This search looks for the share of Te replaced by Se that brings the density of MgTe (zinc blende) to 3.85 g/cm³ within 0.03 g/cm³, using GPAW with LDA. Only the following settings are available for runs: 0, 25, 50, 75 and 100 %.

To begin, we calculate at 75 %. The result is 3.56 g/cm³. We are below the target, but one run does not give us a slope. At 25 %, the next run gives 3.83 g/cm³. This is within the tolerance of the target, so the search stops here.